# A target effective hole mass among crystals that contain aluminium

Using PBEsol in VASP, we calculate the effective hole mass of 12 crystals that contain aluminium one at a time until one comes to 0.27 mₑ, within 0.04 mₑ.

For each candidate, the band gap is available from previous calculations and is listed below.

| candidate | structure | band gap (eV) |
|---|---|---|
| Zn2Al3InO8 | R-3m | 2.7 |
| Li2AlGaO4 | C2/m | 4.7 |
| Al3InAs2P2 | P-4m2 | 1.2 |
| AlIn3S4 | Cc | 1.2 |
| AlB5N6 | R3 | 5.0 |
| Al4Ga4AsP7 | P3m1 | 1.1 |
| AlGa2B3N6 | P31m | 3.7 |
| Al3Ga5As4P4 | R3m | 0.9 |
| MgAl2Se2S2 | I4_1md | 1.7 |
| AlIn4As2P3 | Cm | 0.6 |
| YAlGa2N4 | C2/m | 1.5 |
| AlIn3P4 | P3m1 | 1.0 |

Among crystals that contain aluminium, a larger band gap has mostly gone together with a larger effective hole mass in earlier results. This helps us decide which candidate to try.

Starting with Li2AlGaO4, we get 1.14 mₑ. That is too high, so next comes a crystal with a smaller band gap: MgAl2Se2S2, whose band gap is 1.7 eV. It gives 0.47 mₑ. Drawing a straight line through the last two points, we expect the target at a band gap of roughly 0.8 eV. Al3Ga5As4P4, with 0.9 eV, is nearest among those left. Its result is 0.21 mₑ. A straight line through the last two results puts the target at a band gap of about 1.1 eV. Of the candidates left, Al4Ga4AsP7 comes nearest (1.1 eV), and it gives 0.28 mₑ. This crystal meets the target of 0.27 mₑ within the tolerance, which ends the search after four runs.